### Searching among crystals that contain hafnium for a chosen density

Here, 13 crystals that contain hafnium are candidates for a density of 11.122 g/cm³, with a tolerance of 0.200 g/cm³. Their densities are calculated singly with r2SCAN-L, run in VASP 6.6.1, until one fits. The mean atomic mass is already known for each candidate and is listed in the following table.

| candidate | mean atomic mass (u) |
|---|---|
| Hf2C (CdI2 type) | 123.0 |
| HfTi2N (Cmmm) | 72.1 |
| HfZn2SnO6 (R3) | 52.4 |
| Y3HfN4 (Cmmm) | 62.7 |
| HfV3Co4 (Im-3m) | 70.9 |
| Hf2S (P6_3/mmc) | 129.7 |
| CaHfF6 (Fm-3m) | 41.6 |
| Hf3C2N (I4/mmm) | 95.6 |
| Hf3VCo4 (Im-3m) | 102.8 |
| HfSiO4 (I4_1/amd) | 45.1 |
| HfB2 (P6/mmm) | 66.7 |
| HfMo2 (cubic Laves) | 123.5 |
| HfTaCN (R3m) | 96.4 |

The choice of candidates is guided by a trend seen in earlier results for crystals that contain hafnium, in which a higher mean atomic mass is mostly accompanied by a higher density.

The first candidate is HfMo2, whose density comes out as 11.379 g/cm³.

The result exceeds the target, and the search turns to a lower mean atomic mass. The choice is Hf2C, at 123.0 u, which yields 12.463 g/cm³.

Despite its mean atomic mass, Hf2C leaves the value further from the target than before. The guide is imperfect, and the search goes on from here. Since the value is too high, the next candidate should have a lower mean atomic mass. Hf3VCo4, with 102.8 u, gives 11.387 g/cm³.

The target should lie near a mean atomic mass of 97.8 u, by a straight line through the last two results. HfTaCN has 96.4 u, the nearest value left. The calculation gives 13.945 g/cm³.

Contrary to expectation, HfTaCN lies further from the target. The mean atomic mass alone does not decide the outcome, and the search goes on. With the value above the target, HfB2 is chosen for its lower mean atomic mass of 66.7 u. Its result is 11.207 g/cm³.

With this value close to 11.122 g/cm³, the search has found its crystal after five runs.